We sought which of 13 crystals of space group I-42d has a band gap of 3.2 eV, within 0.1 eV, calculating the band gap one candidate at a time with LDA in SIESTA.

Table entries below give the volume per atom of each candidate as known from earlier calculations.

| candidate | volume per atom (Å³) |
|---|---|
| SiPbAs2 | 24.085 |
| AlAuS2 | 20.206 |
| AlCuS2 | 17.827 |
| GaAgTe2 | 29.168 |
| LiAlSe2 | 22.282 |
| MgIn2Se4 | 25.146 |
| MgZnO2 | 11.568 |
| GaCuTe2 | 26.675 |
| HgCdTe2 | 33.484 |
| TiAlN2 | 10.997 |
| AlAgS2 | 20.326 |
| GaAlN2 | 10.684 |
| AgGaS2 | 20.646 |

Since earlier results for crystals of space group I-42d show that a larger volume per atom mostly goes with a smaller band gap, the candidates are chosen with this in mind.

1. We began with GaCuTe2, whose band gap comes out as 0.4 eV.
2. The value lies below the target, and the next candidate, GaAlN2, has a smaller volume per atom of 10.684 Å³. It yields 3.3 eV.

The search therefore ends with this crystal, which is the one that was sought.